At what biaxial strain in the (11-20) plane does the strain normal to the plane of AlGa4Sb5 (R3m) reach −0.9 %, to within 0.1 %? We answer this with calculations using PET-MAD-S 1.6 in UPET. We can carry out runs at -1.6, -0.8, +0.8 and +1.6 % and at no other settings.

The first run, at +0.8 %, gives −0.5 %.

So far the value is too high. Physics gives a clear hint here: a crystal that is stretched in a plane usually gets thinner across it. Following that hint, we move to +1.6 % and obtain −0.9 %. The search is finished, since this value is close enough to −0.9 %. It took two runs.